Calculations with PBE, run in VASP 6.6.1, are used to locate the biaxial strain in the (0001) plane at which the volume per atom of TiMnO3 (R3c) comes to 10.488 Å³, with a tolerance of 0.040 Å³. Calculations are available at -3, -1.5, 0, +1.5 and +3 % and at no other settings.

At 0 %, the starting point, the result is 10.860 Å³. So far the result is too high. It is known that stretching a crystal usually gives it more volume, and this points the search toward −1.5 %. The value there is 10.680 Å³. Drawing a straight line through the two latest points, one expects the target at roughly −3.1 %. At −3 %, the nearest setting available, the calculation gives 10.500 Å³. Here the result agrees with the target of 10.488 Å³ to within the tolerance, and the search closes after three runs.

Each of the runs discussed so far appears in the table that follows, arranged in order of execution.

| strain (%) | volume per atom (Å³) |
|---|---|
| 0 | 10.860 |
| −1.5 | 10.680 |
| −3 | 10.500 |